### Choice of the strain along [100] under uniaxial stress for a wanted volume per atom in Cd2Ge2AsP3 (C2)

The volume per atom of Cd2Ge2AsP3 (C2) is to be brought to 22.68 Å³, within 0.02 Å³. The required strain along [100] under uniaxial stress is found by runs with r2SCAN+rVV10, done in the unnamed plane-wave code. Only the settings -2, -1, 0, +1 and +2 % are available for runs.

First, +1 % is tried. It gives 22.94 Å³. The present value is too high. The side to search is set by a known relation: stretching a crystal usually gives it more volume. Accordingly 0 % is used. It yields 22.86 Å³.

The last two runs are joined by a straight line. It meets the target at about -2.2 %. At -2 %, the nearest setting, 22.68 Å³ is found. This lies within the tolerance of the target. The search is finished after three runs.

All runs described above are listed below in the order in which they were made.

```
strain (%)  volume per atom (Å³)
1                          22.94
0                          22.86
-2                         22.68
```